Here I looked for the share of P replaced by N that gives Al3Ga2In3P8 (Cm) a volume per atom of 22.1 Å³, allowing a deviation of 0.5 Å³. All runs used PBEsol in VASP. Keep in mind that we can only run the calculations at 0, 12.5, 62.5, 87.5 and 100 %, so the answer has to be one of those settings.

At 100 %, the starting point, the result is 12.5 Å³. Starting at an extreme setting has a useful consequence here: the value was too low, so every remaining candidate lies on the same side. The next run used 87.5 % and returned 13.5 Å³. The direction was right and the step too small, so the next run goes further, to 62.5 %, with the result 15.6 Å³. This is closer, but still short of the target. So I went on to 12.5 %, which gives 20.6 Å³. The value moved toward the target, though not far enough. Going further, to 0 %, gives 22.1 Å³. That is close enough to 22.1 Å³, so no further runs were needed.